Which of 9 crystals of 5 elements has a minimum direct gap of 3.6 eV, to within 0.2 eV? To answer this, the minimum direct gap is calculated for one candidate at a time, with r2SCAN in VASP.

The following table shows the volume per atom of the candidates, as found in earlier calculations.

```
candidate	structure	volume per atom (Å³)
AlInHgTe2S2	C2	29.8
Ba2Ca2BiPS	I4mm	33.8
KMgCO3F	P-6m2	12.4
Al2GaInSb2P2	Cm	25.8
LaScCu2Te2O2	P4mm	18.7
ZrTiSnPbO6	Imm2	13.6
RbCaCO3F	P-6m2	15.0
K2Na2H4SeS3	Cm	21.0
CsRbSnI5Cl	Imm2	43.6
```

Among crystals of 5 elements, a larger volume per atom has mostly gone together with a smaller minimum direct gap in earlier results, and this is used to choose among the candidates.

Starting with RbCaCO3F, we obtain a minimum direct gap of 5.0 eV. As the result lies above the target, the next choice is K2Na2H4SeS3, with a larger volume per atom of 21.0 Å³. It gives 3.5 eV. This crystal meets the requirement, and the search is complete.